# Finding the biaxial strain in the (010) plane at which Ga5InAs5P (Cm) reaches a chosen density

The task in this exercise is to find the biaxial strain in the (010) plane that brings the density of Ga5InAs5P (Cm) to 5.183 g/cm³, to within 0.020 g/cm³, using PBE+D3(BJ) as implemented in SIESTA. Calculations are available only at the following settings: -1.5, 0, +1.5 and +3 %.

At 0 %, the first result is 5.076 g/cm³. The value so far is too low. Because stretching a crystal usually lowers its density, the next setting should lie on the side this indicates, so we try −1.5 %. It gives 5.182 g/cm³. Here the result meets the target within the tolerance, and the search is complete after two runs.